We want to find, among 11 crystals of space group R-3m that contain gallium, one with a volume per atom of 22.854 Å³, give or take 0.500 Å³. I calculate the volume per atom with PET-OMat-S in UPET for one candidate after the other.

For every candidate the mean atomic mass is already available, as shown in the following table.

| candidate | mean atomic mass (u) |
|---|---|
| GaAuTe2 | 130 |
| Li3Ga2 | 32 |
| CsGa7 | 78 |
| GaCuTe2 | 97 |
| MnGa2Pt4Re | 145 |
| Ga | 70 |
| GaAgO2 | 52 |
| Mn2GaAg4Pb | 102 |
| Mn2GaAg4Si | 80 |
| Sc5Ga2N7 | 33 |
| Ga2TeS | 75 |

Among crystals of space group R-3m that contain gallium, a higher mean atomic mass has mostly gone with a larger volume per atom in earlier results. That helped decide which candidate to try.

Starting with CsGa7, the result was 23.994 Å³. That is too high, so the next candidate has a lower mean atomic mass: Ga, with 70 u. It gave 22.874 Å³. Since that is close enough to 22.854 Å³, this crystal is the one the search was meant to find, and the search ends after two runs.